Finding the biaxial strain in the plane normal to [111] that gives CdTe (zinc blende) a chosen volume per atom

We look for the biaxial strain in the plane normal to [111] that brings the volume per atom of CdTe (zinc blende) to 33.30 Å³, within 0.06 Å³, using PBEsol calculations in the unnamed plane-wave code. The accessible settings are limited to -2.5, -2.08, -1.67, -1.25, -0.83, -0.42, 0, +0.42, +0.83 and +1.67 %.

At 0 % the first run gives 34.15 Å³. The result so far is too high. As stretching a crystal usually gives it more volume, the search moves to -0.42 %, which yields 33.99 Å³. A straight line through the last two runs reaches the target at about -2.23 %. The nearest available setting is -2.08 %, which gives 33.32 Å³. This lies within the tolerance of the target, so no further run is needed. Total: three runs.